This search goes through 11 films that contain aluminium to find an ionisation energy of 5.569 eV, within 0.100 eV. One candidate is calculated at a time, using rSCAN in GPAW. Before these calculations, the structures had been relaxed with r2SCAN.

Earlier calculations give the band gap for each candidate, as listed below.

| candidate | crystal structure | film | band gap (eV) |
|---|---|---|---|
| Al3As2P(110) | – | 12 Å, P at the surface | 1.36 |
| AlGa3As3P(010) | Cm | 9.9 Å | 1.14 |
| Al3As2N(110) | – | 12 Å, N at the surface | 0.22 |
| Al3SbAs2(110) | – | 12 Å, Sb at the surface | 0.72 |
| AlAs(11-20) | wurtzite | 18.0 Å | 1.86 |
| AlN(001) | rock salt | 6.1 Å | 3.70 |
| GaAlN2(001) | – | 8 Å, Ga at the surface | 1.28 |
| GaAlP2(11-20) | P3m1 | 3.8 Å | 2.39 |
| Al2PN(11-20) | P3m1 | 8.6 Å | 1.53 |
| ScAlN2(001) | – | 8 Å, Sc at the surface | 0.77 |
| InAlN2(001) | – | 8 Å, In at the surface | 0.30 |

For films that contain aluminium, earlier results show that the ionisation energy is mostly higher where the band gap is larger. This helps in choosing which candidate to try.

The search starts with Al2PN(11-20), which gives 5.282 eV.

The value lies below the target, so the next candidate needs a larger band gap. AlAs(11-20), with 1.86 eV, gives 5.615 eV.

That settles it: this is the crystal that was looked for.